**Search among crystals of space group P-6m2 that contain phosphorus by formation energy**

Which of 10 crystals of space group P-6m2 that contain phosphorus has a formation energy of 0.21 eV/atom, within 0.04 eV/atom? The formation energy is calculated for one candidate at a time with PET-OMAD-S in UPET.

Listed below is the mean nearest-neighbour distance for each candidate, as found in earlier calculations.

| candidate | mean nearest-neighbour distance (Å) |
|---|---|
| Sc2Zn2P2C | 2.2316 |
| Y2GaP3 | 2.7103 |
| Cu3AsP | 2.2388 |
| ZrMoP2 | 2.4996 |
| Ti2P4Se | 2.3651 |
| Zn2PI | 2.6169 |
| Cd4P2Se | 2.4973 |
| Zn3InAs2P | 2.4697 |
| AlGaPN | 2.2281 |
| Al4AsPS3 | 2.4225 |

In earlier results for crystals of space group P-6m2 that contain phosphorus, those with a larger mean nearest-neighbour distance were mostly the ones with a lower formation energy. This is used to pick the next candidate.

For Zn3InAs2P, the first candidate, the result is -0.05 eV/atom. Since the result is too low, the next candidate has a smaller mean nearest-neighbour distance. Ti2P4Se, with 2.3651 Å, gives -0.11 eV/atom. The result for Ti2P4Se moved away from the target, against the rule of thumb, so the mean nearest-neighbour distance is not all that counts. The search continues. For Cu3AsP, chosen for its smaller mean nearest-neighbour distance of 2.2388 Å after a result that was too low, the calculation gives 0.20 eV/atom. With this crystal found, the search is complete after three runs.